Which of 14 films that contain magnesium has an electron affinity of 3.8 eV, within 0.1 eV? To find out, the electron affinity is calculated with LDA in SIESTA, one candidate at a time. What earlier calculations tell us about the band gap of the candidates is summarised in this table.

```
candidate	crystal structure	film	band gap (eV)
Mg2Zn3F10(001)	–	8 Å, Mg at the surface	4.444
MgGeAs2(110)	I-42d	4.2 Å	1.069
MgZnO2(110)	P4/mmm	6.4 Å	1.524
MgSnCS(11-20)	R3m	5.7 Å	0.186
MgGeO3(001)	Pnma	5.0 Å	2.123
MgZn3O4(11-20)	P3m1	6.4 Å	2.030
MgCdS2(11-20)	P3m1	8.1 Å	2.655
MgZnSe2(10-10)	P6_3mc	10.8 Å	1.794
CaMgS2(10-10)	R-3m	4.5 Å	2.330
Mg4CdO5(010)	Immm	6.5 Å	2.359
MgF2(001)	rutile	13.8 Å	6.154
MgCdTeS(11-20)	R3m	4.3 Å	2.690
Mg3Zn2O5(110)	–	7 Å, Zn at the surface	1.030
MgPbTeSe(11-20)	R3m	6.4 Å	0.444
```

Among films that contain magnesium, the band gap and the electron affinity tend to move in opposite directions in earlier results, so a larger band gap points to a smaller electron affinity. This helps decide where to look. To start with, MgGeAs2(110) is calculated and gives 4.4 eV. Being too high, the result points towards a larger band gap, so MgZn3O4(11-20) is tried next. Its band gap is 2.030 eV, and it yields 3.9 eV. The result sits close enough to the target to settle the matter, and the search ends with this crystal after two runs.